For TaNb4N5 (R-3m), the pressure is varied until the change in volume per atom reaches -1.2 % within 0.1 %. Each run is a PBEsol calculation in VASP. The data set covers 1.5, 3, 4.5 and 6 GPa and no intermediate settings.

The first run, at 3 GPa, gives -0.9 %. One run cannot show the direction, and this one came out too high. The next run, at 4.5 GPa, gives -1.3 %. This is within the tolerance, so the search ends here.